Using PBE in VASP 6.6.1, we look for the biaxial strain in the (001) plane that brings the density of ZrO2 (P2_1/c) to 5.59 g/cm³, within 0.01 g/cm³. Now, runs can be done at 0, +0.75, +1.5 and +2.25 %, but not at any other setting.

Our opening run at 0 % yields 5.67 g/cm³. What we have so far is too high. Physics helps here: stretching a crystal usually lowers its density. Following that, the next setting is +1.5 %, and it gives 5.57 g/cm³. With the target bracketed by 0 % and +1.5 %, +0.75 % is the natural next setting. It gives 5.62 g/cm³. What we end up with is a target, 5.59 g/cm³, caught between +0.75 % and +1.5 %, two adjacent settings whose results both miss it by more than the tolerance. Of the two, +1.5 % comes closer, giving 5.57 g/cm³, and a linear estimate between them places the target at about +1.20 %.